Aim of this series: the isotropic strain giving SnTe (rock salt) a pressure of 4.7 GPa within 0.4 GPa, found from runs with PBE in the unnamed plane-wave code. Only the settings -3, -1, -0.5, +0.5, +1, +1.5, +2, +2.5 and +3 % were available for runs.

The first run, at +1.5 %, gave -1.6 GPa.

Result too low. Because compressing the lattice raises the pressure, the search moved to +0.5 %, which returned -0.6 GPa.

A straight line through the last two runs reached the target at about -4.80 %. The nearest available setting was -3 %, which gave 4.5 GPa.

The search ended here, since the result was inside the tolerance. Total: three runs.